The question here is which of 10 films that contain boron has an ionisation energy of 5.37 eV, within 0.05 eV. The ionisation energy is calculated for one candidate at a time with HSE06 in VASP. Before these calculations, all structures were relaxed with PBE.

Earlier calculations give the band gap of each candidate, as listed below.

| candidate | crystal structure | film | band gap (eV) |
|---|---|---|---|
| B2PN(11-20) | P3m1 | 4.3 Å | 1.08 |
| AlB2AsP2(11-20) | P3m1 | 7.0 Å | 1.51 |
| In2B2SbP3(11-20) | – | 7 Å, Sb at the surface | 0.97 |
| InBPN(11-20) | R3m | 6.8 Å | 1.24 |
| BAs(110) | zinc blende | 20.4 Å | 1.04 |
| LaBO3(010) | P2_1/m | 5.1 Å | 5.25 |
| AlB3N4(11-20) | P3m1 | 5.4 Å | 3.67 |
| Ga2BAs3(100) | Imm2 | 7.6 Å | 1.27 |
| AlBN2(010) | – | 10 Å, Al at the surface | 3.22 |
| BN(10-10) | wurtzite | 4.4 Å | 5.52 |

Earlier results for films that contain boron show that those with a larger band gap mostly have a higher ionisation energy. This guides the choice among the candidates.

Starting with AlB3N4(11-20), the calculation gives 6.31 eV. With the value too high, AlB2AsP2(11-20) follows, having a smaller band gap of 1.51 eV. It gives 5.89 eV. To bring the value down, the next candidate is In2B2SbP3(11-20), whose band gap is smaller at 0.97 eV. The result is 4.98 eV. A straight line through the last two results puts the target at a band gap of about 1.20 eV. Of the candidates left, InBPN(11-20) comes nearest at 1.24 eV, and it gives 5.33 eV. Here the tolerance is met, and this crystal is the one that was looked for.